**Screening crystals that contain scandium for a set value of band gap**

The goal is a crystal with a band gap of 2.22 eV, within 0.20 eV, from among 14 crystals that contain scandium. Each candidate is computed separately using r2SCAN in VASP 6.6.1. The formation energy of each candidate is known from earlier calculations and is listed below.

```
candidate          formation energy (eV/atom)
ScAl2InN4 (Pm)                        -1.2849
LuScTa2O8 (P2)                        -3.5642
Sc3GaO (Pm-3m)                        -1.6594
KScPb2O6 (Amm2)                       -1.6280
Sc3Al2InN6 (Pmm2)                     -1.4653
ScHf5 (P-62m)                         -0.0077
ScInGeO (R-3m)                        -1.2036
ScAl2BN4 (P3m1)                       -1.2640
KScS2 (R-3m)                          -2.0421
ScGa3O6 (R3)                          -2.5123
Sc3InN4 (P2_1/m)                      -1.6278
ScIn2N3 (P-3m1)                       -0.6931
ScH2 (fluorite)                       -0.7528
Mg2Sc3GaO8 (R-3m)                     -3.2782
```

In earlier results for crystals that contain scandium, the formation energy and the band gap mostly move in opposite directions: a higher formation energy comes with a smaller band gap. The search uses this.

Starting with ScH2, the result is 0.00 eV. This is too low, so a crystal with a lower formation energy is next: KScS2, with -2.0421 eV/atom. It gives 2.15 eV. This is the crystal sought. The search ends after two runs.